For TiAl3 (I4/mmm), the pressure is sought that brings the density to 3.615 g/cm³, within 0.008 g/cm³, using LDA calculations in GPAW. No setting other than 0, 1.5, 3, 4.5 and 6 GPa can be run.

The first run, at 1.5 GPa, gives 3.567 g/cm³.

The current value is too low, and pressure raises the density. This points to 3 GPa as the next setting. It gives 3.610 g/cm³.

This is within the tolerance, so the search ends.